This section shows how the pressure needed for a band gap of 0.82 eV in AlGa2In3N6 (Cm) can be found by calculation. We accept a deviation of 0.01 eV and use PBE in VASP. In the present case, a calculation can be run at 0, 4, 8 and 12 GPa only.

Our starting point is 0 GPa, which gives 0.56 eV. With the first run at an end of the range and its result too low, the remaining candidates lie on one side. 4 GPa is run next and gives 0.66 eV. A linear estimate from the last two runs places the target near 10.4 GPa. The closest setting we can use is 12 GPa, and there the result is 0.83 eV. This lies within the tolerance, and we stop the search at this point.